The goal is to find the share of In replaced by Ga that brings the mean nearest-neighbour distance of InAs (zinc blende) to 2.42 Å, with a tolerance of 0.01 Å. Each run is an LDA calculation in VASP. Keep in mind that runs exist for 0, 25, 50, 75 and 100 % only.

We start at 75 % and get 2.46 Å.
Too high so far. Since one run says nothing about the direction, we add a run at 100 %. It gives 2.43 Å.
This is within the tolerance, so the search ends here.